Goal: find the pressure that gives YSc4Al2N7 (R3m) a density of 4.96 g/cm³, to within 0.02 g/cm³. Each run is a PET-OMAD-S calculation in UPET. The search is limited to 0, 4, 8, 12 and 16 GPa. Runs at other settings are not possible.

At 0 GPa, the first run gives 4.64 g/cm³. The current value is too low, and pressure raises the density. We therefore try 4 GPa and get 4.73 g/cm³.

A straight line through the last two runs reaches the target near 14.2 GPa. The closest available setting is 16 GPa, which gives 4.97 g/cm³. That matches 4.96 g/cm³ within the tolerance, and the search is done.